Which share of La replaced by Y brings the density of LaH2F (P6/mmm) to 3.773 g/cm³, give or take 0.020 g/cm³? The answer comes from r2SCAN calculations in the unnamed code. The data set covers 0, 33.3, 66.7 and 100 % and no intermediate settings.

A first calculation at 33.3 % yields 3.647 g/cm³. Too low so far. A single point cannot tell which way the value moves, so another run is made at 100 %, giving 3.290 g/cm³. By a linear estimate from the last two runs, the target lies at about 10 %. Running at 0 %, the nearest available setting, gives 3.771 g/cm³. This is within the tolerance, so the search ends here.